Exercise: screening crystals that contain silicon for a chosen minimum direct gap

In this exercise I search 10 crystals that contain silicon for a minimum direct gap of 1.74 eV, within 0.04 eV, calculating one candidate at a time with B3LYP in PySCF. Before these calculations, I relaxed the crystal structures with a different method, r2SCAN.

The mean atomic mass is known for all candidates. The table below shows it.

```
candidate    structure  mean atomic mass (u)
SiSn          wurtzite                  73.4
Si3Ge5           P-43m                  55.9
Si3Sn             P3m1                  50.7
Si3Ge2Sn          P3m1                  58.0
Si3Ge             P3m1                  39.2
Si5Sn3              Pm                  62.1
SiSn       zinc blende                  73.4
BaSiF6            R-3m                  34.9
SiGeSn2          P-4m2                  84.5
Si5Sn            I-4m2                  43.2
```

To pick candidates, I rely on what earlier results show for crystals that contain silicon: those with a higher mean atomic mass mostly have a smaller minimum direct gap. The first candidate is SiSn (wurtzite), and its minimum direct gap comes out as 1.34 eV. The result is below the target. I therefore choose Si5Sn3, with a lower mean atomic mass of 62.1 u, and get 1.49 eV. By a straight line through the two latest results, the target should lie at a mean atomic mass near 43.3 u. The remaining crystal closest to this is Si5Sn (43.2 u). Its result is 1.60 eV. Too low. The next candidate should have a lower mean atomic mass, so I pick Si3Ge (39.2 u), which gives 2.26 eV. After four runs, I have not found the crystal I am looking for. The results so far and the rule that guided the search put its mean atomic mass between 39.2 u and 43.2 u, but none of the candidates I have not yet tried falls in that range. The closest result was for Si5Sn, at 1.60 eV.